Here we search for the pressure that gives TiCu (P4/nmm) a minimum optical phonon frequency of 185.7 cm⁻¹, within 0.7 cm⁻¹. Each run is a calculation with PBE in VASP. Only the settings 0, 1.5, 3 and 6 GPa can be used for the runs, so we have to pick from this list.

The calculation at 1.5 GPa comes first and gives 175.9 cm⁻¹.

The result is too low, but a single run does not show which way to move. A second run at 3 GPa gives 179.3 cm⁻¹.

A linear estimate based on the last two runs points to about 5.8 GPa. At 6 GPa, the nearest available setting, the result is 186.0 cm⁻¹.

This result is within the tolerance, and we are done after three runs.